# Searching crystals that contain indium for a crystal with a given band gap

This report follows a search among 10 crystals that contain indium. The target is a band gap of 1.4 eV within 0.1 eV, and we calculate each candidate with LDA in GPAW. Before these calculations, r2SCAN relaxes all crystal structures. For every candidate, the mean atomic mass is known in advance. The table lists it.

| candidate | structure | mean atomic mass (u) |
|---|---|---|
| In4GeO8 | C2/m | 50.8 |
| Al2Ga3InP6 | C2 | 47.0 |
| InCu3PdBi | P-6m2 | 103.5 |
| InSb | rock salt | 118.3 |
| In2O3 | R-3c | 55.5 |
| In2HgSe4 | I-4 | 106.6 |
| ScAlGaInAs4 | Pm | 69.5 |
| AlInAsN | P3m1 | 57.7 |
| InAu2BiO4 | P-3m1 | 97.7 |
| AlGa6InSb8 | F-43m | 95.9 |

Among crystals that contain indium, a higher mean atomic mass mostly goes with a smaller band gap, according to earlier results. The search uses this to pick candidates.

The search begins with In2HgSe4. Its band gap is 0.5 eV. The last value lies below the target, so the next candidate needs a lower mean atomic mass. We choose AlInAsN (57.7 u), which gives 0.0 eV. The result for AlInAsN moves away from the target, against the rule of thumb, so mean atomic mass does not decide everything. We continue the search. We are below the target and move to a lower mean atomic mass: Al2Ga3InP6, at 47.0 u, yields 1.4 eV. This crystal is the one the search looks for, so it ends here.